This section determines the strain along [0001] under uniaxial stress at which FeRuBi2O6 (R3) has a volume per atom of 12.804 Å³, within 0.020 Å³, using PBE in Quantum ESPRESSO 7.5. For this search, the permitted settings are -3, -1.5, 0, +1.5 and +3 % and no others.

The search begins at +1.5 %, which gives 12.916 Å³. So far the value is too high. Since stretching a crystal usually gives it more volume, the next setting lies on the side that corrects this, and -1.5 % gives 12.704 Å³. The last two runs, joined by a straight line, point to about -0.1 %. Taking the nearest setting, 0 %, gives 12.817 Å³. The target of 12.804 Å³ is met within the tolerance, and no further runs are needed.